Finding the biaxial strain in the (001) plane that gives Sr2TaGaO6 (I4/m) a chosen volume per atom

The target is a volume per atom of 12.60 Å³ for Sr2TaGaO6 (I4/m), within 0.01 Å³. The setting to vary is the biaxial strain in the (001) plane. Each run uses PBE in VASP. The search is limited to the settings -1, -0.5, 0, +0.5 and +1 %.

At 0 %, the first run yields 12.67 Å³. The value so far is too high. We know that stretching a crystal usually gives it more volume. The next setting is therefore -0.5 %. It gives 12.60 Å³. This matches the target of 12.60 Å³ within the tolerance. The search ends after two runs.